## Screening crystals with the rock-salt structure by band gap: a guide for beginners

The task is to pick out, from 9 crystals with the rock-salt structure, one that has a band gap of 2.937 eV within 0.100 eV. We calculate the band gap for a single candidate at a time with LAK, run in VASP. Before we start, it helps to look at what earlier calculations tell us. The following table gives the formation energy for each candidate.

```json
[
  {"candidate": "CaTe", "formation energy (eV/atom)": -1.7418},
  {"candidate": "GaN", "formation energy (eV/atom)": -0.1711},
  {"candidate": "LaN", "formation energy (eV/atom)": -1.5397},
  {"candidate": "SrSe", "formation energy (eV/atom)": -2.3069},
  {"candidate": "SrTe", "formation energy (eV/atom)": -1.9076},
  {"candidate": "RbI", "formation energy (eV/atom)": -1.8569},
  {"candidate": "InN", "formation energy (eV/atom)": 0.0358},
  {"candidate": "SrO", "formation energy (eV/atom)": -3.0261},
  {"candidate": "SrS", "formation energy (eV/atom)": -2.4928}
]
```

A helpful pattern comes from earlier results for crystals with the rock-salt structure: when the formation energy is higher, the band gap is mostly smaller. We use this to decide where to look.

1. Our first choice is SrTe. Its band gap turns out to be 2.328 eV.
2. This is too low, so we next try a crystal with a lower formation energy: SrSe, whose formation energy is -2.3069 eV/atom. It gives 2.874 eV.

The calculation for SrSe gives 2.874 eV, which meets the target of 2.937 eV. The search took two runs.